## Using the biaxial strain in the (110) plane to bring the density of states near the Fermi level of Fe2CoNi (P4/mmm) to a wanted value

The task in this exercise is to find the biaxial strain in the (110) plane that brings the density of states near the Fermi level of Fe2CoNi (P4/mmm) to 1.18 states/eV per atom, to within 0.01 states/eV per atom, using LDA (VWN) as implemented in FLEUR. These values were computed on structures relaxed beforehand with PBEsol. Calculations are available only at the following settings: -4.5, -3, -1.5 and 0 %.

Starting at 0 %, the calculation yields 1.22 states/eV per atom. Here the first result is too high, and it came from an extreme setting. That leaves settings on one side only. Taking -3 % next, we obtain 1.14 states/eV per atom. Drawing a straight line through the last two points gives an estimate of about -1.5 %. We run the nearest setting, -1.5 %, and get 1.18 states/eV per atom. This is within the tolerance, so the search ends.